Which of 10 films that contain oxygen has an ionisation energy of 7.8 eV, within 0.1 eV? Calculations in the unnamed code with r2SCAN+D3(BJ)-ATM answer this, one candidate after another. The table below gives the mean nearest-neighbour distance for each candidate. These values come from earlier calculations.

| candidate | crystal structure | film | mean nearest-neighbour distance (Å) |
|---|---|---|---|
| MgZnO2(11-20) | R-3m | 4.5 Å | 2.0434 |
| TiO2(101) | I4_1/amd | 10.5 Å | 1.8610 |
| GeO2(110) | rutile | 15.7 Å | 1.8486 |
| Ca2Ge3O8(110) | C2/m | 15.4 Å | 1.8909 |
| SrCa4O5(010) | C2/m | 3.4 Å | 2.1626 |
| Li2TaNbO6(11-20) | R-3 | 5.2 Å | 1.8621 |
| ZrSO(101) | P4/nmm | 9.3 Å | 2.2700 |
| Sr2ZrTiO6(100) | I4/m | 8.3 Å | 2.0437 |
| LiTaO3(11-20) | R3c | 5.2 Å | 1.8588 |
| Mg4Zn3O7(100) | C2/m | 9.5 Å | 2.0269 |

Among films that contain oxygen, a larger mean nearest-neighbour distance mostly goes with a lower ionisation energy. Earlier results show this. We use it to choose the next candidate.

Li2TaNbO6(11-20) is the first candidate. It gives an ionisation energy of 7.2 eV. Since the result is too low, the next candidate has a smaller mean nearest-neighbour distance. It is GeO2(110), whose mean nearest-neighbour distance is 1.8486 Å. The calculation gives 8.1 eV. The result is too high. The search moves to a larger mean nearest-neighbour distance. The next candidate is TiO2(101), at 1.8610 Å. It yields 7.8 eV. The value meets the target of 7.8 eV. The search ends with this crystal.